This search looks for the pressure that gives Co2SO (P-6m2) a lattice parameter c of 4.9934 Å. The tolerance is 0.0030 Å. Each run uses PBEsol in VASP. The search is limited to 0, 2.5, 5 and 10 GPa. Runs cannot be made at any other setting.

A first calculation at 0 GPa gives 5.0195 Å. So far the result is too high. Since pressure usually shortens the lattice parameters, the search moves to 2.5 GPa. That run gives 5.0050 Å.

The last two runs suggest, on a straight line, a setting of about 4.5 GPa. The nearest available one is 5 GPa. At 5 GPa, the value is 4.9920 Å. This is within the tolerance. The search ends.